## Finding a target band gap among films with (100) faces

We are looking among 12 films with (100) faces for one with a band gap of 1.4 eV, give or take 0.1 eV. Candidates are calculated one by one with r2SCAN+rVV10 in the unnamed plane-wave code. Earlier calculations give the following mean nearest-neighbour distance for each candidate.

| candidate | crystal structure | film | mean nearest-neighbour distance (Å) |
|---|---|---|---|
| ZrTi3O8(100) | Cmmm | 9.9 Å | 1.894 |
| CoAuSi2(100) | Pmn2_1 | 7.0 Å | 2.270 |
| AlCu2BS4(100) | I-4 | 10.1 Å | 2.030 |
| Sr2Ca2BiSbO(100) | I4mm | 7.1 Å | 2.734 |
| ZrTiO4(100) | Pmma | 3.9 Å | 1.895 |
| NiGe(100) | Pnma | 10.6 Å | 2.337 |
| Ba2CuO3(100) | Immm | 3.8 Å | 2.120 |
| Ca4P2O(100) | I4/mmm | 11.3 Å | 2.504 |
| BeO(100) | P4_2/mnm | 11.5 Å | 1.578 |
| CoNi2Si6(100) | Immm | 5.7 Å | 2.292 |
| Bi2SO2(100) | Pnnm | 7.6 Å | 2.273 |
| NiPdSi2(100) | Pmn2_1 | 8.5 Å | 2.292 |

Within films with (100) faces, the band gap is mostly smaller when the mean nearest-neighbour distance is larger, based on earlier results. We lean on that here. We start with CoNi2Si6(100). Its band gap is 0.0 eV. We fell short, so the next pick has a smaller mean nearest-neighbour distance. That is AlCu2BS4(100), with 2.030 Å, giving 1.0 eV. Linear estimate from the last two results: a mean nearest-neighbour distance of about 1.925 Å. Among the candidates left, ZrTiO4(100) is closest (1.895 Å) and gives 3.3 eV. No hit this time. With a target of 1.4 eV and the rule we searched by, the mean nearest-neighbour distance we need lies between 1.895 Å and 2.030 Å, and none of the untried candidates falls inside it. This is after three runs. The closest value on record is AlCu2BS4(100)'s, 1.0 eV.